Worked exercise: from a list of 11 crystals of space group P-6m2 that contain tellurium, identify one with a formation energy of −0.314 eV/atom, give or take 0.009 eV/atom. The calculations use LDA in CP2K and are done one by one.

The following table lists the volume per atom of the candidates, as found in earlier calculations.

```
candidate,volume per atom (Å³)
Mo2TeS3,18.672
GaInTe2,31.849
ZnPbTe2,36.621
Mo2Te3Se,23.415
In2TeSe,31.415
GaInTeSe,28.906
Mo2TeSe3,20.878
MoTeSe,22.163
VTeSe,21.321
Al2TeSe,27.049
Ga2TeSe,26.584
```

Earlier results for crystals of space group P-6m2 that contain tellurium show that those with a larger volume per atom mostly have a higher formation energy. We use this to guide the choice.

Starting with In2TeSe, the calculation gives −0.387 eV/atom.

Since the value is too low, we choose GaInTe2, with a larger volume per atom of 31.849 Å³, and obtain −0.311 eV/atom.

This is the crystal that meets the target of −0.314 eV/atom, and we stop after two runs.